The aim was to find the pressure at which the volume per atom of ScAlN2 (P-4m2) reached 12.06 Å³, within 0.02 Å³. This was answered with PET-MAD-S 1.6 calculations in UPET 0.3.1. No runs were possible between or beyond the listed settings, which were 0, 1.5, 3 and 4.5 GPa.

At 0 GPa, the first run gave 12.37 Å³. So far the value had been too high. It is known that pressure lowers the volume per atom. On that basis 3 GPa was chosen next, and it gave 12.15 Å³. A straight line through the last two runs reached the target at about 4.2 GPa. The nearest setting available, 4.5 GPa, gave 12.05 Å³. This was within the tolerance, and the search ended after three runs.